Finding the pressure at which ZnCO3 (R-3c) reaches a given lattice parameter a

Runs with MACE-MPA-0 in MACE were made to find the pressure at which ZnCO3 (R-3c) had a lattice parameter a of 4.562 Å, within 0.007 Å. Runs were possible only at the following settings: 0, 5, 10, 15 and 20 GPa.

At 0 GPa, the first run gave 4.708 Å. The run left the value too high. As pressure usually shortens the lattice parameters, the setting was moved to 10 GPa, and the result was 4.625 Å. The direction was right but the distance too short, so 15 GPa was tried next and gave 4.593 Å. From the last two runs, a linear estimate placed the target near 19.8 GPa. The nearest available setting, 20 GPa, gave 4.566 Å. The result lay close enough to the target of 4.562 Å, so the search stopped here.